Uniaxial stress of MgSiN2 (I-42d) as a function of strain along [001] under uniaxial stress

Target: a uniaxial stress of 0.63 GPa for MgSiN2 (I-42d), within 0.08 GPa. Setting: strain along [001] under uniaxial stress. Method: PBEsol in Quantum ESPRESSO 7.5. The available settings are limited to -1, -0.5, +0.5 and +1 %.

The first run, at -0.5 %, gives -0.35 GPa. +0.5 % comes next, because the value is too low and more stretching needs more tensile stress. This run gives 0.40 GPa. Drawing a straight line through the last two results puts the target near +0.81 %. We run the nearest available setting, +1 %, and get 0.80 GPa. The search ends without a match. The target of 0.63 GPa falls between the results for the neighbouring settings +0.5 % and +1 %, and both miss the tolerance. +1 % comes closest with 0.80 GPa. Interpolating linearly puts the target at roughly +0.79 %.